Calculations with PBE in VASP are used to determine the strain along [100] under uniaxial stress at which the volume per atom of Mn3IrN (P-4m2) equals 11.527 Å³, within a tolerance of 0.008 Å³. Each run must use one of the following settings: -2.4, -1.6, -0.8 and 0 %.

We begin at -2.4 % and obtain 11.366 Å³.
It is known that stretching a crystal usually gives it more volume. With the present value too low, the search therefore continues with -1.6 %, and the result is 11.416 Å³.
According to a straight line through the last two points, the target lies at roughly +0.18 %. At 0 %, the nearest available setting, the value is 11.523 Å³.
With this value the target of 11.527 Å³ is met within the tolerance, and the search is finished.